We search 16 crystals of space group R-3m for a maximum zone-centre phonon frequency without LO shift of 603 cm⁻¹, within 20 cm⁻¹, calculating one candidate at a time with vdW-DF-cx in SIESTA.

From earlier calculations we already have the volume per atom of each candidate, and we put them in a table.

| candidate | volume per atom (Å³) |
|---|---|
| K2BrCl | 33.75 |
| InAgO2 | 15.06 |
| Ca2N | 23.02 |
| Ca2O | 20.90 |
| GaAgO2 | 12.24 |
| ScAlN2 | 9.89 |
| HfTaC2 | 11.65 |
| K5ICl4 | 33.67 |
| Sb2Se3 | 27.23 |
| CaZnTe2 | 27.81 |
| GaCuS2 | 19.61 |
| Ga2Te2Se | 25.56 |
| Cd2I3Cl | 33.53 |
| GaCuO2 | 11.18 |
| Cu3AgO2 | 14.07 |
| HgPbTe2 | 30.78 |

Here the volume per atom helps us. For crystals of space group R-3m, earlier results show that a larger volume per atom mostly means a lower maximum zone-centre phonon frequency without LO shift, so we pick candidates accordingly.

We start with Sb2Se3, and its maximum zone-centre phonon frequency without LO shift comes out at 208 cm⁻¹. The result is below the target, so we go for a smaller volume per atom. With GaAgO2, at 12.24 Å³, we get 654 cm⁻¹. A straight line through the last two results aims at a volume per atom near 13.95 Å³. So we run Cu3AgO2, whose volume per atom of 14.07 Å³ is the closest left, and get 624 cm⁻¹. If we draw a straight line through the last two points, the target sits near a volume per atom of 15.35 Å³. The closest remaining candidate is InAgO2, at 15.06 Å³, and it gives 594 cm⁻¹. That matches what we want, so this crystal is our answer.